Data on TaNbAsP (Imm2): biaxial strain in the (001) plane and the resulting density

The aim is to find the biaxial strain in the (001) plane at which the density of TaNbAsP (Imm2) reaches 9.61 g/cm³, to within 0.02 g/cm³. The density is calculated with PET-MAD-S 1.6 in UPET 0.3.1. Calculations are available only at the following settings: -2, -1, 0, +1 and +2 %.

The first run, at 0 %, gives 9.47 g/cm³. It is known that stretching a crystal usually lowers its density. With the current value too low, the next run therefore uses -1 % and returns 9.57 g/cm³. The change was in the right direction but too small. Going on to -2 % gives 9.68 g/cm³. Neither -2 % nor -1 %, which are neighbouring settings, gives a result within the tolerance, although the target of 9.61 g/cm³ lies between their values. The better of the pair is -1 %, giving 9.57 g/cm³. Interpolating linearly, the target would be met at about -1.4 %.

The following table gives each of these runs in turn, in the order in which they were carried out.

```
strain (%)  density (g/cm³)
0                      9.47
-1                     9.57
-2                     9.68
```